**The maximum zone-centre phonon frequency without LO shift of crystals of space group Pm-3m and the search for a target value**

The task was to find which of 16 crystals of space group Pm-3m had a maximum zone-centre phonon frequency without LO shift of 718 cm⁻¹, within 20 cm⁻¹. The maximum zone-centre phonon frequency without LO shift was calculated with PBEsol in VASP 6.6.1 for one candidate at a time.

The table below lists the bulk modulus of each candidate, taken from earlier calculations.

\begin{tabular}{lr}
\hline
candidate & bulk modulus (GPa) \\
\hline
Sc3GaO & 114.52 \\
TiNb3N4 & 327.52 \\
Zr3HfN4 & 274.79 \\
Cu3SbTe4 & 72.27 \\
Rb3AuO & 18.05 \\
SnPb3Te4 & 45.88 \\
Ti3AlC & 162.71 \\
ScAl3N4 & 241.81 \\
Sc3AlN & 116.69 \\
Mg3SbH3 & 39.80 \\
Sc3AlO & 110.51 \\
K3AuO & 21.31 \\
Sc3InO & 108.11 \\
GaCo3N & 241.73 \\
ZnNi3C & 219.65 \\
YB6 & 177.55 \\
\hline
\end{tabular}

Among crystals of space group Pm-3m, a higher bulk modulus had mostly come with a higher maximum zone-centre phonon frequency without LO shift in earlier results, so this trend was followed when picking candidates.

I started with K3AuO, which gave 241 cm⁻¹.

The value was too low. The next candidate therefore had a higher bulk modulus: Ti3AlC, with 162.71 GPa, which gave 709 cm⁻¹.

This was the crystal that was being looked for, so the search ended.